The goal is an in-plane stress of -0.53 GPa for Na3Sb (P6_3/mmc), within 0.09 GPa, by adjusting the biaxial strain in the (11-20) plane. The runs below were done with SevenNet-l3i5 in SevenNet 0.13.0. Only the following settings can be run: -2.4, -1.2, +1.2 and +2.4 %.

At +1.2 % the result is 0.40 GPa. So far the result is too high, and because more stretching needs more tensile stress, the search moves to -2.4 %. That run gives -1.00 GPa. The linear estimate from the last two runs is about -1.2 %. The nearest setting I can use is -1.2 %, and it gives -0.47 GPa. This result is close enough to -0.53 GPa, and the search ends after three runs.